This search looks for the pressure that brings the band gap of Ca2GeO4 (I4/mmm) to 3.706 eV, to within 0.040 eV, using PBE in SIESTA. Before these calculations, the crystal structures had been relaxed with a different method, PBEsol. Runs are available at 0, 5, 10 and 15 GPa and at no other settings.

The search begins at 15 GPa, where the result is 3.998 eV. The search began at the edge of the range, where the result turned out too high. That narrowed the options to settings on one side only, and the following run, with 5 GPa, gives 3.430 eV. Fitting a straight line to the last two points puts the target near 9.9 GPa. At 10 GPa, the nearest setting available, the result is 3.724 eV. With that, the target of 3.706 eV is met within the tolerance, and three runs turned out to be enough.

Taken together, the calculations described so far appear in the following table in the order in which they were run.

```
pressure (GPa)	band gap (eV)
15	3.998
5	3.430
10	3.724
```